### Finding the right pressure for a chosen volume per atom in SiC (zinc blende)

At which pressure does the volume per atom of SiC (zinc blende) reach 10.52 Å³, within 0.01 Å³? Calculations with PBE in the unnamed code can answer this. Runs were possible at a fixed set of settings only. These were -2, -1, 0, 0.9, 2.1, 4.5, 9, 15, 22.5 and 30 GPa.

We start at 2.1 GPa. The result is 10.40 Å³. The search tries 0 GPa next and gets 10.50 Å³. The reason for this choice is simple. The value was too low, and pressure lowers the volume per atom. That step went the right way but not far enough. So we go on to −1 GPa. It gives 10.55 Å³. Between −1 GPa and 0 GPa there are no other settings to try. Their results fall on either side of 10.52 Å³, but neither is close enough. The nearer one is 0 GPa, which gives 10.50 Å³. A straight line between the two results crosses the target at about −0.40 GPa.

All of these runs are collected in the table below. They appear in the order they were made.

| pressure (GPa) | volume per atom (Å³) |
|---|---|
| 2.1 | 10.40 |
| 0 | 10.50 |
| −1 | 10.55 |